# Locating the biaxial strain in the (0001) plane that sets the maximum zone-centre phonon frequency without LO shift of CdHgTeS (P3m1)

We searched for the biaxial strain in the (0001) plane at which the maximum zone-centre phonon frequency without LO shift of CdHgTeS (P3m1) equals 319 cm⁻¹ to within 1 cm⁻¹. All runs used Stillinger-Weber as implemented in LAMMPS 22 Jul 2025. Runs can be performed at -0.8, 0, +0.8 and +1.6 %, and at no other setting.

A first calculation at 0 % yielded 328 cm⁻¹. Since one run alone gives no direction and the value was too high, a second run followed at +1.6 %. It yielded 319 cm⁻¹. This meets the tolerance. In total, the search required two runs.